Here the task is to tune the pressure until the lattice parameter c of YGa2N3 (Cm) is 7.9896 Å, within 0.0030 Å. The runs are done with PBEsol in VASP 6.6.1. The available runs cover 0, 2.5, 5 and 7.5 GPa, and no other settings.

The calculation at 2.5 GPa comes out at 7.9526 Å. The current value is too low. We know that pressure usually shortens the lattice parameters. That points to 0 GPa as the next setting, and it gives 7.9907 Å. That meets the target of 7.9896 Å within the tolerance, and the search ends. For exactly 7.9896 Å, interpolating between the runs gives a setting of about 0.07 GPa.